### Finding a suitable maximum zone-centre phonon frequency without LO shift among crystals of space group Pmmm that contain oxygen

The aim is to find, among 15 crystals of space group Pmmm that contain oxygen, a crystal with a maximum zone-centre phonon frequency without LO shift of 752.5 cm⁻¹, allowing 5.0 cm⁻¹. Calculations with PBEsol in the unnamed plane-wave code are done for one candidate after another. Each candidate's mean atomic mass, known beforehand, appears in the table below.

```
candidate,mean atomic mass (u)
Sr2MnInO5F,44
Ge3SnO8,39
BaSrZrTiO6,46
Hf3GeO8,61
Ti3GeO8,29
BaSrHfTiO6,55
Zr3NbO8,41
BaSrZrNbO6,51
BaSrZrSnO6,53
Si3GeO8,24
SiGe3O8,31
BaSrHfSnO6,62
GeSn3O8,46
BaSrZrPbO6,62
TiGe3O8,33
```

Earlier results give a useful pointer here: among crystals of space group Pmmm that contain oxygen, those with a higher mean atomic mass tend, in most cases, to have a lower maximum zone-centre phonon frequency without LO shift. We begin with Ge3SnO8, for which the calculation gives 836.1 cm⁻¹. As the value is too high, the next candidate should have a higher mean atomic mass. For BaSrHfTiO6, with 55 u, the calculation gives 789.3 cm⁻¹. Since the value is too high, we move to a crystal with a higher mean atomic mass, namely BaSrZrPbO6 at 62 u. Its result is 752.8 cm⁻¹. The search thus ends with this crystal, which matches the target of 752.5 cm⁻¹ within the tolerance. In total it took three runs.